**Finding the pressure at which BeS (zinc blende) reaches a target density**

The density of BeS (zinc blende) should come to 2.673 g/cm³, within 0.010 g/cm³. Calculations in UPET with PET-OMAD-S+D3(BJ) show at which pressure this happens. Runs are possible only at 0, 3, 6 and 9 GPa.

Starting at 0 GPa, the calculation returns 2.476 g/cm³. Because pressure raises the density, a value that is too low calls for a step toward 6 GPa. That run yields 2.616 g/cm³. A straight line through the last two results puts the target at roughly 8.4 GPa. At 9 GPa, the nearest setting available, the value is 2.679 g/cm³. This meets the target of 2.673 g/cm³ within the tolerance, and the search stops.